The aim is to identify which of 11 crystals of space group Cm has a minimum direct gap of 1.680 eV, within 0.070 eV. The minimum direct gap is calculated for one candidate at a time with PBEsol in GPAW 26.7.0. For each candidate, the mean nearest-neighbour distance has been obtained in earlier calculations. These values are listed here.

```
candidate	mean nearest-neighbour distance (Å)
Mg2ZnCdSeS3	2.40
Al2GaInP4	2.38
Al3In2Sb2As3	2.54
Zn3PbTe2Se2	2.55
Si4GeSn	2.40
Ge2BiSbS5	2.55
MgZn3O4	1.97
Zn4Se3S	2.38
Y2HfSiO7	1.86
ZrTiPb2Se6	2.54
AlGa6SbAs6	2.47
```

The choice of candidates is guided by earlier results for crystals of space group Cm, in which a larger mean nearest-neighbour distance mostly goes with a smaller minimum direct gap.

Starting with Al3In2Sb2As3, a value of 0.614 eV was obtained. To bring the value up, the next pick had a smaller mean nearest-neighbour distance. It was Al2GaInP4, whose mean nearest-neighbour distance was 2.38 Å, and the result was 1.669 eV. The result lies within the tolerance, and the crystal is taken as the one that was looked for.